The task is to pick, from 13 crystals that contain nitrogen, a crystal whose shear modulus is 103 GPa, within 5 GPa. The shear modulus is computed with PET-MAD-S 1.6 in UPET 0.3.1, one candidate after another.

The table below lists the formation energy of each candidate, as known from earlier calculations.

| candidate | formation energy (eV/atom) |
|---|---|
| TaWMoN3 (P3m1) | −0.6331 |
| ScAlN2 (R-3m) | −1.7982 |
| Sc2AlInN4 (C2/m) | −1.3909 |
| Ti2TaWN2 (P4mm) | −0.6235 |
| Y2Sc4InN7 (R3m) | −1.7963 |
| Li7Ag2N3 (R-3m) | −0.3026 |
| Zr2HfCN2 (I4/mmm) | −1.7282 |
| Sn3N4 (P31c) | 0.2001 |
| Al3Ga2InN6 (Cm) | −1.0240 |
| HfWN (Cm) | −0.8620 |
| AlIn2As2N (P3m1) | −0.3166 |
| Pb2NCl (R-3m) | −0.2211 |
| KBeN (Cmce) | −0.6692 |

Among crystals that contain nitrogen, the earlier results show a trend: a higher formation energy mostly comes with a lower shear modulus. This tells us where to look.

1. For the first calculation I took Sn3N4. The result is 47 GPa.
2. Since the result is too low, I moved to a crystal with a lower formation energy, namely TaWMoN3 (−0.6331 eV/atom), which gives 103 GPa.

This crystal matches the target within tolerance, which ends the search.